We want the biaxial strain in the (110) plane at which SnO2 (rutile) has a volume per atom of 11.6 Å³, with a tolerance of 0.1 Å³. Each run is an r2SCAN+SOC calculation in the unnamed code. For this question, the set of allowed settings is fixed: -2, -1, 0, +1 and +2 %.

The first run, at 0 %, gives 12.1 Å³. The next run uses -2 % and gives 11.7 Å³. This choice follows from two facts: the value so far is too high, and stretching a crystal usually gives it more volume. The value is close enough to the target of 11.6 Å³, so no further run is needed.